Problem: at which thickness of a film with (11-20) faces does the electron affinity of InF3 (R-3c) reach 6.747 eV, within 0.030 eV? We answer this with calculations using PBEsol in the unnamed plane-wave code. The calculations are limited to the settings 5.4, 8.1, 10.8 and 13.5 Å.

Step 1: run at 5.4 Å. The value is 6.153 eV.
A first result below the target at the outermost setting leaves only one direction open. The search therefore turns to 10.8 Å and finds 6.644 eV.
The direction is correct. The step was too small, so we try 13.5 Å. This gives 6.735 eV.
That is close enough to 6.747 eV. No further run is needed.